For ZnCdBi4O12 (Pm), the biaxial strain in the (100) plane is sought at which the density equals 8.018 g/cm³ to within 0.010 g/cm³. The runs use PET-OMat-S+D3(BJ) in UPET. Calculations can be done at -1.6, -0.8, 0, +0.8 and +1.6 % and at no other setting.

A first calculation at −0.8 % yields 7.940 g/cm³. It is known that stretching a crystal usually lowers its density. With the current value too low, the search continues at −1.6 %, which yields 8.017 g/cm³. This agrees with 8.018 g/cm³ to within the tolerance, and the search is complete.